This section determines the biaxial strain in the (001) plane at which NaLi4Ag3S4 (P-43m) attains a minimum direct gap of 1.971 eV, with a tolerance of 0.005 eV. All runs use HSEsol in VASP 6.6.1. The structures used here come from an earlier relaxation with PBE. The settings open to calculation are -1, 0, +1 and +2 %.

Starting at 0 %, we obtain 2.022 eV. The result lies above the target. A single run cannot reveal the trend, so the next run is at +1 %. The value there is 1.969 eV. The tolerance is satisfied. The search therefore ends.